## Screening crystals that contain cadmium for a specified band gap

This experiment searches 11 crystals that contain cadmium for a band gap of 1.975 eV, with a tolerance of 0.080 eV. The band gap of each candidate is obtained separately with PBE in VASP 6.6.1. The table below lists the mean nearest-neighbour distance of each candidate, taken from earlier calculations.

| candidate | structure | mean nearest-neighbour distance (Å) |
|---|---|---|
| CaCdCo4O8 | F-43m | 1.98 |
| CaZnCd2O4 | Pm | 2.11 |
| MnCdS2 | P3m1 | 2.46 |
| Mg2Cd3Te4Se | R3m | 2.77 |
| Ta2Cd2O7 | Fd-3m | 2.07 |
| CdSe2 | Pa-3 | 2.55 |
| Mg4CdO5 | I4/m | 2.09 |
| CaCdC2O6 | R-3 | 1.51 |
| Cd2SeSO8 | Pm | 1.70 |
| CdCu3S4 | P3m1 | 2.30 |
| Cd2TeSe | Cm | 2.74 |

Earlier results for crystals that contain cadmium show that those with a larger mean nearest-neighbour distance mostly have a smaller band gap. This guides the choice of candidates.

The calculation of CaZnCd2O4, as first candidate, yields 0.714 eV.

Since the value lies below the target, CaCdC2O6 is chosen for its smaller mean nearest-neighbour distance of 1.51 Å. Its result is 3.373 eV.

Linear estimate from the last two results: a mean nearest-neighbour distance of about 1.83 Å. The closest candidate left is Cd2SeSO8, at 1.70 Å, which gives 2.244 eV.

Too high. Moving to a larger mean nearest-neighbour distance, the search takes Ta2Cd2O7, whose mean nearest-neighbour distance is 2.07 Å, and obtains 2.023 eV.

That identifies the crystal in question, and the search stops here.